### A target density among crystals that contain oxygen

Here the task is to find, among 10 crystals that contain oxygen, a crystal whose density is 7.0 g/cm³, with a tolerance of 0.2 g/cm³. Each candidate is calculated separately with PBEsol+D3(BJ), running VASP 6.6.1.

What I have to start with is the mean atomic mass of each candidate, listed below.

| candidate | structure | mean atomic mass (u) |
|---|---|---|
| HfO2 | P2_1/c | 70.16 |
| CdO | rock salt | 64.20 |
| CuO | P4/nmm | 39.77 |
| Al2O3 | R-3c | 20.39 |
| CuO | Cccm | 39.77 |
| ZnO | wurtzite | 40.69 |
| ClO | CsCl type | 25.72 |
| PbO2 | rutile | 79.73 |
| BaTiO3 | R3m | 46.64 |
| CoO | I4/mmm | 37.47 |

Earlier results for crystals that contain oxygen show that those with a higher mean atomic mass mostly have a higher density. I use this to guide my choice. Starting with Al2O3, I get 4.0 g/cm³. The result is too low. The next candidate should have a higher mean atomic mass, so I take BaTiO3, with 46.64 u, and obtain 6.2 g/cm³. The value falls short, so I look for a higher mean atomic mass and pick HfO2, at 70.16 u. Its result is 10.5 g/cm³. That is too high, so I turn to a crystal with a lower mean atomic mass: CdO, at 64.20 u. It gives 8.4 g/cm³. I was aiming for 7.0 g/cm³. By the guiding rule and what I have computed, the mean atomic mass of the crystal I am after should lie between 46.64 u and 64.20 u. None of the remaining candidates sits in that interval, so I end the search. The closest was BaTiO3, at 6.2 g/cm³.